So we have 14 crystals of space group Pm-3m to pick from. Target density: 3.72 g/cm³, tolerance 0.60 g/cm³. Calculations are PBEsol in VASP, one crystal at a time. Here's the mean atomic mass of each candidate. That part is known already.

| candidate | mean atomic mass (u) |
|---|---|
| Pt | 195.1 |
| V | 50.9 |
| Ni | 58.7 |
| Br | 79.9 |
| Ti | 47.9 |
| Ni5Si8 | 39.9 |
| Zr | 91.2 |
| KSi6 | 29.7 |
| Mg3PbO | 59.2 |
| Pd3PbC | 107.7 |
| Ir | 192.2 |
| CdPt3C | 141.9 |
| P | 31.0 |
| Na3HSe | 29.8 |

Here is a useful trend. Among crystals of space group Pm-3m, when the mean atomic mass is higher, the density is mostly higher too. Earlier results show this. We follow it.

Let's begin with Br. We get 4.60 g/cm³.

The value is too high, so we move to a lower mean atomic mass. We take Mg3PbO (59.2 u) and get 5.88 g/cm³.

The rule of thumb didn't hold for Mg3PbO. Its result is further from the target. The mean atomic mass alone doesn't decide it. We carry on. Since the target has been exceeded, P is chosen for its lower mean atomic mass of 31.0 u, and it gives 3.61 g/cm³.

Good. This is the crystal we wanted.